# Search among crystals that contain antimony for a target band gap

Target: a band gap of 0.59 eV, within 0.03 eV. Candidates: 14 crystals that contain antimony. Method: PBEsol+D3(BJ) in SIESTA 5.4.2, one candidate per run. From earlier calculations, the volume per atom is known for each candidate. The values are:

| candidate | volume per atom (Å³) |
|---|---|
| In5Sb2As3 (Cm) | 30.21 |
| GaIn4Sb3As2 (Cm) | 30.24 |
| GaBSbP (R3m) | 18.82 |
| SrBiSbO6 (P312) | 15.30 |
| AlBSbP (R3m) | 19.11 |
| In4BiSbP2 (Pmm2) | 30.01 |
| AlGa3Sb4 (Cm) | 28.28 |
| GaSb (zinc blende) | 28.16 |
| GaInSbAs (Pmm2) | 28.06 |
| AlIn4Sb5 (Imm2) | 32.81 |
| Ba2AgSbO6 (I4/m) | 14.27 |
| InBSbP (R3m) | 21.26 |
| In4SbAs2P (Amm2) | 28.66 |
| AlIn2Sb3 (P3m1) | 32.13 |

Previous results on crystals that contain antimony indicate that the band gap is mostly smaller when the volume per atom is larger. This trend directs the search.

The search starts with SrBiSbO6, which gives 1.37 eV. The result exceeds the target. Next comes GaInSbAs, whose volume per atom is larger at 28.06 Å³. Result: 0.00 eV. Linear estimate from the last two results: a volume per atom of about 22.56 Å³. The closest remaining candidate is InBSbP, at 21.26 Å³. Result: 0.48 eV. A straight line through the last two results puts the target at a volume per atom of about 19.70 Å³. Of the remaining candidates, AlBSbP comes nearest (19.11 Å³) and gives 0.66 eV. Outcome: no crystal found. Taken together, the results and the search rule put the expected volume per atom between 19.11 Å³ and 21.26 Å³. None of the candidates not yet computed falls in this interval. Closest value obtained: 0.66 eV, for AlBSbP.